To find which of 10 crystals that contain magnesium has a minimum direct gap of 1.0 eV within 0.2 eV, candidates are calculated one at a time with rVV10 in VASP. The geometries come from an earlier relaxation with PBEsol. Below, each candidate is listed with its mean atomic mass, which is known beforehand.

```
candidate  structure  mean atomic mass (u)
MgF2          rutile                  20.8
MgZnSe2       P6_3mc                  61.9
MgSc2O4       spinel                  25.5
K2MgCl2F2     I4/mmm                  30.2
MgS2            R-3m                  29.5
Mg2CdO3         Immm                  34.8
MgZnSn2O6         R3                  42.3
Mg2SnO4       spinel                  33.0
MgSc2S4       spinel                  34.6
MgSc2Se4      spinel                  61.4
```

For crystals that contain magnesium, earlier results suggest that the minimum direct gap is mostly smaller where the mean atomic mass is higher. The choice of candidates follows this trend.

1. Starting with Mg2CdO3, the minimum direct gap comes out at 2.5 eV.
2. To bring the value down, a crystal with a higher mean atomic mass is chosen: MgZnSn2O6, at 42.3 u. It gives 2.0 eV.
3. A straight line through the last two results puts the target at a mean atomic mass of about 57.3 u. Among the crystals left, MgSc2Se4 comes nearest, at 61.4 u, and gives 1.0 eV.

This crystal is the one that was looked for, so the search ends after three runs.